We asked at which share of Al replaced by Sc the mean nearest-neighbour distance of YAl3O6 (R3) reaches 2.0768 Å, to within 0.0090 Å, and answered this with r2SCAN+rVV10 calculations in the unnamed plane-wave code. Only the settings 0, 33.3, 66.7 and 100 % are accessible in these calculations.

We started at 33.3 %, which gives 1.9650 Å.

The result is too low, but with only one point the direction of change is unknown. A second run at 100 % gives 2.0767 Å.

That result lies within the tolerance, so the search stops after two runs.